# Tuning the band gap of Cd4HgS5 (Imm2) through the biaxial strain in the (001) plane

Aim: find the biaxial strain in the (001) plane at which Cd4HgS5 (Imm2) has a band gap of 1.61 eV, within 0.01 eV, using HSE06+D3(BJ) in the unnamed code. Structures come from an earlier relaxation with PBEsol. Runs are possible only at 0, +1, +2 and +3 %.

First run at 0 %: 1.76 eV. Because the first run already sits at the end of the available range and its result is too high, the search continues on the one remaining side with +2 %, which yields 1.66 eV. Drawing a straight line through the last two results puts the target near +3.0 %. The closest available setting is +3 %, which gives 1.61 eV. The result is within tolerance, which ends the search after three runs.